The task was to identify which of 14 crystals that contain oxygen has a bulk modulus of 233.16 GPa within 8.00 GPa. The bulk modulus was computed successively for individual candidates with SevenNet-0 in SevenNet 0.13.0.

For each candidate, the volume per atom is already available from earlier calculations and is given in the table below.

| candidate | volume per atom (Å³) |
|---|---|
| YNbO4 (C2/c) | 12.8 |
| Na8HfO6 (R-3) | 13.1 |
| TiSi2SnO8 (Immm) | 9.7 |
| Li4Ag4S3O (Imm2) | 20.7 |
| NaMn2HO5 (Cm) | 11.6 |
| BaSrCuWO6 (I-4) | 13.6 |
| MgIn2Cd2SiO8 (Cm) | 13.2 |
| Mg3Zn2CdO6 (Pm) | 13.1 |
| Na2TaNbO6 (Amm2) | 17.2 |
| GaSbO4 (P3_121) | 16.1 |
| ZrSi2SnO8 (Immm) | 10.4 |
| SrSn2PbO6 (P4/mmm) | 14.0 |
| Ge2OF5 (C2/m) | 12.1 |
| Ba2NbInO6 (Amm2) | 15.3 |

Among crystals that contain oxygen, a larger volume per atom has mostly been found together with a lower bulk modulus in earlier results, and the selection of candidates was guided accordingly.

The first candidate, Li4Ag4S3O, gives a bulk modulus of 35.74 GPa. With the value below the target, the search moved to Ge2OF5, a crystal with a smaller volume per atom (12.1 Å³), which gives 64.15 GPa. As the result falls short of the target, we turned to a crystal with a smaller volume per atom, namely TiSi2SnO8 (9.7 Å³), which yields 231.42 GPa. With the tolerance met, this crystal is identified as the one sought.